At which biaxial strain in the (0001) plane does the minimum direct gap of HfSn2S6 (P-3m1) reach 1.60 eV, within 0.01 eV? This question is answered by calculations with PBEsol in SIESTA 5.4.2. The crystal structures had been relaxed with r2SCAN+D3(BJ) before these calculations. Each run must use one of the following settings: -3, -2, -1 and 0 %.

The run at 0 % serves as a starting point and gives 1.62 eV. An initial value above the target, obtained at the limit of the range, left settings on only one side to try. Next was −2 %: 1.50 eV. The runs at −2 % and 0 % fall on either side of the target, so we continue at −1 % and obtain 1.57 eV. No available setting meets the tolerance. The target of 1.60 eV falls between the results for the neighbouring settings −1 % and 0 %, and the closest result is that of 0 %, namely 1.62 eV. Linear interpolation between the two places the target at about −0.4 %.